### The lattice parameter a of Co3Ni5 (P2/m) as a function of share of Ni replaced by Cu

This search seeks the share of Ni replaced by Cu for which Co3Ni5 (P2/m) has a lattice parameter a of 4.8903 Å, with a tolerance of 0.0070 Å. Each run is a PBEsol calculation performed in the unnamed plane-wave code. Within this study, a crystal can be evaluated at 0, 20, 60, 80 and 100 % only.

At 80 %, the initial calculation yields 4.9926 Å.

The value is too high. Since one run alone does not indicate the direction, a further calculation is performed at 20 %. It yields 4.9128 Å.

A linear estimate from the two latest runs gives approximately 3 %. The nearest available setting is 0 %, where the result is 4.8945 Å.

This is within the tolerance around the target, and no further runs are needed. The search required three runs in total.

The table that follows lists each of the runs described above, ordered as they were performed.

| share replaced (%) | a (Å) |
|---|---|
| 80 | 4.9926 |
| 20 | 4.9128 |
| 0 | 4.8945 |